### Searching among crystals that contain nitrogen for a wanted band gap

The task is to find, among 11 crystals that contain nitrogen, a crystal with a band gap of 2.00 eV, give or take 0.10 eV. Calculations with PBEsol, carried out in VASP, are made for one candidate after another.

The table below lists, for each candidate, the mean nearest-neighbour distance obtained in earlier calculations.

\begin{tabular}{lr}
\hline
candidate & mean nearest-neighbour distance (Å) \\
\hline
Ga2CuGeN4 (P-6m2) & 1.9107 \\
YGaN2 (P4/mmm) & 2.3049 \\
Zn3Al2Si3N8 (Pm) & 1.8059 \\
BaSrNCl (R3m) & 2.7710 \\
Si2GeSn3N8 (Cm) & 1.9156 \\
NaN3 (R-3m) & 1.5125 \\
Zr3Sn3N8 (R3) & 2.0510 \\
La2Si3N4O3 (P-42\_1m) & 1.8181 \\
Na4BN2Cl (P4/mmm) & 2.0659 \\
HfW2MoN4 (P-6m2) & 2.1701 \\
Zn2AlPN4 (I-4) & 1.7797 \\
\hline
\end{tabular}

In earlier results for crystals that contain nitrogen, a larger mean nearest-neighbour distance has mostly been accompanied by a smaller band gap. We use this trend to decide which of the candidates to examine.

The search begins with BaSrNCl, which yields 1.46 eV.

Being below the target, the result points toward a smaller mean nearest-neighbour distance, so we calculate YGaN2 (2.3049 Å) and find 0.00 eV.

YGaN2 brings the value further from the target, contrary to the guide. The mean nearest-neighbour distance is therefore not all that counts, and the search continues. Since the value lies below the target, we turn to a crystal with a smaller mean nearest-neighbour distance, namely Zn3Al2Si3N8 with 1.8059 Å, and obtain 1.94 eV.

Because this result meets the target of 2.00 eV within the tolerance, this crystal is the one the search was after.